Among 12 crystals of space group Cm that contain oxygen, one with an effective electron mass of 1.250 mₑ within 0.040 mₑ is sought. Candidates are calculated one after another using PBE in CP2K 2026.2. The minimum direct gap of every candidate is known from earlier calculations and is given in the following table.

```
candidate    minimum direct gap (eV)
ZrSiN2O                          2.8
Al3InO6                          1.5
HfGe2SnO8                        2.3
LaNb2AlO8                        3.1
Lu2TaPO8                         3.3
La2LuAlO6                        3.2
HfW2SnN4O4                       1.9
CdSn5O6                          1.4
GeSn5O6                          1.3
Zr4SN4O                          2.0
La2LuY3O9                        3.8
Zn6Al3GaO12                      1.5
```

The choice of candidates rests on a trend seen in earlier results for crystals of space group Cm that contain oxygen, where a larger minimum direct gap mostly comes with a larger effective electron mass.

Calculated first, CdSn5O6 has an effective electron mass of 0.593 mₑ.

As the result falls short of the target, the next candidate has a larger minimum direct gap. This is ZrSiN2O, at 2.8 eV, which gives 1.274 mₑ.

This crystal is therefore the one sought, and the search ends.